We calculate the minimum direct gap of 9 crystals of three elements one after the other with HLE16 in VASP, until a value lies within 0.060 eV of 3.030 eV. The structures had been relaxed with r2SCAN before these calculations. The following table gives the known mean atomic mass of every candidate.

| candidate | structure | mean atomic mass (u) |
|---|---|---|
| Al2Ga3Sb5 | R3m | 87 |
| Ca2TeS | R-3m | 60 |
| Al5As3P2 | R3m | 42 |
| Mg2TeS | I-42d | 52 |
| AlIn3O6 | R3 | 47 |
| Mg3ZnSe4 | P-43m | 57 |
| BiVO4 | I4_1/a | 54 |
| LaAgO2 | R-3m | 70 |
| LaTaO4 | Cmc2_1 | 64 |

The search draws on a trend seen earlier for crystals of three elements: a higher mean atomic mass mostly comes with a smaller minimum direct gap. For Mg3ZnSe4, the first candidate, the minimum direct gap comes out at 3.472 eV. Above target, so the search moves to LaTaO4, with a higher mean atomic mass (64 u), and obtains 1.965 eV. The last two results, on a straight line, place the target near a mean atomic mass of 59 u. We take Ca2TeS, the closest of the rest at 60 u, and obtain 3.006 eV. This crystal fits the requirement within the tolerance, which completes the search after three runs.